Searching films with (11-20) faces for a chosen electron affinity

Which of 8 films with (11-20) faces has an electron affinity of 4.594 eV, to within 0.050 eV? We calculate the electron affinity for one candidate at a time, using vdW-DF-cx in SIESTA 5.4.2. Before these calculations, the crystal structures were relaxed with a different method, r2SCAN. Before we begin, it helps to look at the band gap of each candidate, known from earlier calculations.

| candidate | crystal structure | film | band gap (eV) |
|---|---|---|---|
| SiGeSn(11-20) | P3m1 | 8.3 Å, H-capped | 1.1 |
| GaInP2(11-20) | P3m1 | 6.0 Å | 1.1 |
| InP(11-20) | wurtzite | 6.3 Å | 1.3 |
| Al2GaIn2As5(11-20) | R3m | 6.2 Å | 0.5 |
| GaBN2(11-20) | P3m1 | 4.3 Å | 1.5 |
| ScAl3N4(11-20) | P3m1 | 8.0 Å | 2.5 |
| MgZnSeS(11-20) | R3m | 6.0 Å | 2.8 |
| Al4SbAs2P(11-20) | P3m1 | 4.1 Å | 1.9 |

In earlier results for films with (11-20) faces, the band gap and the electron affinity mostly move in opposite directions, with a larger band gap going with a smaller electron affinity. This tells us which candidate to pick.

We begin with MgZnSeS(11-20), which gives an electron affinity of 3.109 eV. Too low. Following the rule of thumb, we move to a smaller band gap and try InP(11-20) (1.3 eV), which gives 4.181 eV. A linear estimate from the last two results suggests a band gap of about 0.7 eV. Among those left, Al2GaIn2As5(11-20) is nearest at 0.5 eV. Its result is 4.614 eV. This is close enough, so this crystal is our answer after three runs.